For Ba2CuClO2 (R-3m), the biaxial strain in the (0001) plane giving a strain normal to the plane of -1.06 % within 0.20 % is located by calculations with PBEsol in SIESTA 5.4.2. Runs can be performed at -2, -1, +1 and +2 %, and at no other setting.

Run 1 is made at -1 % and gives 1.09 %.
It is known that a crystal that is stretched in a plane usually gets thinner across it. As the value was too high, the search moved to +2 %, and the result was -2.13 %.
Linear estimation from the last two runs places the target near +1.0 %. The closest available setting, +1 %, gives -1.06 %.
This is within the tolerance, and the search was stopped after three runs.